**Screening crystals that contain germanium by band gap**

The goal is a crystal with a band gap of 4.79 eV, within 0.20 eV. The candidates are 16 crystals that contain germanium. We compute them one after another with HSE06 in VASP. All structures had been relaxed with PBEsol before these calculations. The table below lists the known mean atomic mass of each candidate.

```
candidate,structure,mean atomic mass (u)
Ti3GeO8,P312,28.69
Hf3GeO8,P-4m2,61.34
ZrHf2GeO8,I-42m,54.07
Cd2GeSnO6,R3,51.22
GeSeS,C2,61.22
Ge5SnN8,R-3m,42.42
Ge2SiN4,R3m,32.77
Si7Ge9,Pm,53.14
Hf2SiGeS2,P-4m2,86.97
CoGe,P2_13,65.78
Si3GeO8,C2/m,23.74
PtGe2Se3,Immm,96.21
MgAg2GeS4,Ama2,55.11
Mg4GeSnO8,P2/m,29.75
HfSi4GeN8,Pm,33.97
ZnGeAs2,I-42d,71.96
```

Previous results on crystals that contain germanium indicate that the band gap is mostly smaller where the mean atomic mass is higher. The search relies on this trend.

HfSi4GeN8 is calculated first. The result is 4.18 eV. The value lies below the target, so we move to a lower mean atomic mass. Mg4GeSnO8 has 29.75 u and gives 4.90 eV. With this result inside the tolerance, the search identifies this crystal and stops.